Calculations with CHGNet 0.3.0 in the chgnet package serve to find the pressure that brings the density of Nb2WC3 (P-3m1) to 10.135 g/cm³, to within 0.020 g/cm³. Calculations are available only at 0, 2.5, 5, 7.5 and 10 GPa, so the answer must be chosen from these settings.

In the first run, at 0 GPa, the value obtained is 10.104 g/cm³. Because pressure raises the density, a value that is too low calls for a move to 5 GPa. That setting gives 10.275 g/cm³.

The runs at 0 GPa and 5 GPa fall on either side of the target. A run at 2.5 GPa, lying between the two, gives 10.190 g/cm³. The search ends without a match. Neighbouring settings 0 GPa and 2.5 GPa give results on either side of 10.135 g/cm³, neither within the tolerance. Of the two, 0 GPa comes closest with 10.104 g/cm³. Interpolating linearly between them gives about 0.9 GPa for the target.